Our goal: tune the biaxial strain in the (0001) plane until the minimum direct gap of AlPO4 (P3_121) comes to 8.436 eV, to within 0.008 eV. Each run is a PBE0@PBE calculation done in GPAW. The geometry of each crystal comes from an earlier relaxation with PBEsol. Keep in mind that runs are possible only at -1.6, -0.8, 0, +0.8 and +1.6 %, and at no other setting.

First we try -0.8 %. The result is 8.514 eV. The value is above the target, and one point doesn't show us the direction. A second run at 0 % gives 8.475 eV. If we draw a straight line through the last two points, it hits the target near +0.80 %. So we run at +0.8 %, the closest available setting, and get 8.435 eV. This result is close enough to the target of 8.436 eV, which ends the search.

To keep track, this is the full list of runs, in the order they were done.

```
strain (%)  minimum direct gap (eV)
-0.8                          8.514
0                             8.475
0.8                           8.435
```